Which biaxial strain in the (001) plane gives Cs2InAgCl6 (Fm-3m) the right effective electron mass

Here we're looking for the biaxial strain in the (001) plane that gives Cs2InAgCl6 (Fm-3m) an effective electron mass of 0.271 mₑ, within 0.006 mₑ. The calculations are done with PBEsol in the unnamed plane-wave code. We can only run it at 0, +1.5, +3 and +4.5 %, so those are the settings to pick from.

First try: 0 %, which gives 0.259 mₑ. Here the first run already used the outermost setting and landed too low. With only one side left to try, we take +3 %, and the result is 0.323 mₑ. With the target between the runs at 0 % and +3 %, +1.5 % is the natural next step. It gives 0.274 mₑ. This result meets the target within the tolerance, and with three runs made, we're finished. Interpolated between the runs, the setting for exactly 0.271 mₑ would be around +1.20 %.